**Locating the strain along [001] under uniaxial stress at which WSeS (Pm) reaches a target band gap**

Target: a band gap of 0.976 eV for WSeS (Pm), within 0.007 eV. Variable: strain along [001] under uniaxial stress. Method: rev-vdW-DF2 in VASP 6.6.1. The available settings are limited to 0, +0.75, +1.5 and +2.25 %.

The search begins at 0 %, with a result of 0.921 eV. The first run used the setting at one end of the range, and its value came out too low. That leaves only the settings on one side, so +0.75 % is tried next. It gives 0.956 eV.

By a linear estimate the target lies at about +1.18 %. The next run is at the nearest available setting, +1.5 %: 0.990 eV. Settings +0.75 % and +1.5 % are neighbours, and the target 0.976 eV falls between their results. Both lie outside the tolerance, so no setting is accepted. +1.5 % comes closest, with 0.990 eV. By linear interpolation the target corresponds to roughly +1.19 %.